Which of these 13 crystals that contain oxygen has an effective electron mass of 0.52 mₑ, within 0.04 mₑ? Each candidate is calculated in turn, with PBEsol+U in Quantum ESPRESSO.

From earlier calculations, the minimum direct gap is known for every candidate. It is listed below.

| candidate | structure | minimum direct gap (eV) |
|---|---|---|
| LiScO2 | R-3m | 3.9 |
| Mg4ZnO5 | I4/m | 3.9 |
| SnSiO4 | F-43m | 2.9 |
| HfO2 | P4_2/nmc | 4.7 |
| SrLaZnSbO6 | F-43m | 2.6 |
| TiSiO4 | F-43m | 4.5 |
| HfSiO4 | Cmmm | 1.8 |
| Zr3HfO8 | P-43m | 4.2 |
| ZrO2 | P4_2/nmc | 4.1 |
| MgHfTiPbO6 | F-43m | 1.8 |
| SnSiO4 | Cmmm | 2.1 |
| SiGeO4 | Cmmm | 3.1 |
| MgTiO3 | R3m | 3.2 |

For crystals that contain oxygen, a larger minimum direct gap mostly goes with a larger effective electron mass. We use this to pick the next candidate.

The first candidate is TiSiO4. Its effective electron mass comes out at 3.42 mₑ. The result is above the target. So the next pick is HfSiO4, with a smaller minimum direct gap of 1.8 eV. It gives 0.53 mₑ. This crystal matches the target 0.52 mₑ. The search stops after two runs.